Which of 12 crystals that contain tellurium has an effective electron mass of 0.331 mₑ, within 0.020 mₑ? The effective electron mass is calculated with r2SCAN in the unnamed plane-wave code for one candidate at a time.

Earlier calculations give the minimum direct gap of each candidate, as listed below.

\begin{tabular}{lrr}
\hline
candidate & structure & minimum direct gap (eV) \\
\hline
Mg2Zn3TeSe4 & R3m & 1.126 \\
CdTe & wurtzite & 1.213 \\
Zn2CdTe3 & P3m1 & 1.342 \\
BeTeO4 & I-4 & 3.769 \\
MgZn2Hg2Te5 & I-4m2 & 0.733 \\
ZnPbTeSe & P3m1 & 1.427 \\
Li5AgTe3 & P-62m & 1.045 \\
MgGe2TeO6 & Fm-3m & 2.489 \\
MgCd4Te3Se2 & R3m & 0.767 \\
TeSO6 & R-3 & 2.058 \\
Zn2Cd2Te3Se & P3m1 & 0.651 \\
ZnCuAgSiTe4 & I-4 & 0.446 \\
\hline
\end{tabular}

Since earlier results for crystals that contain tellurium mostly pair a larger minimum direct gap with a larger effective electron mass, the candidates are chosen accordingly.

The calculation for the first candidate, Zn2CdTe3, yields 0.104 mₑ. Too low a result calls for a larger minimum direct gap. The choice falls on MgGe2TeO6, whose minimum direct gap is 2.489 eV, and it gives 0.340 mₑ. The value matches 0.331 mₑ within the tolerance, so this is the crystal sought.